### Selecting crystals that contain copper by minimum direct gap

The task is to identify which of 10 crystals that contain copper has a minimum direct gap within 0.070 eV of 1.365 eV, calculating the minimum direct gap with TPSS in VASP for one candidate at a time. Before the property calculations, each structure was relaxed with PBEsol. The following table gives the known mean atomic mass of every candidate.

```
candidate          mean atomic mass (u)
KCu3O2 (R-3m)                        44
CsCuO2 (Cmcm)                        57
InCuO2 (P6_3/mmc)                    53
CuH (wurtzite)                       32
NaCu3O2 (R-3m)                       41
AlCuO2 (R-3m)                        31
CuTe2I (P2_1/c)                     111
AlCuO2 (P6_3/mmc)                    31
GaCuO2 (P6_3/mmc)                    41
Ga2CuAgSe4 (I-4)                     78
```

Earlier results for crystals that contain copper show that those with a higher mean atomic mass mostly have a smaller minimum direct gap. This guides the choice of candidates.

The search begins with CuH, which gives 1.525 eV. That is too high, so a crystal with a higher mean atomic mass comes next: NaCu3O2, with a mean atomic mass of 41 u. It gives 1.327 eV. The search therefore ends: this is the crystal sought.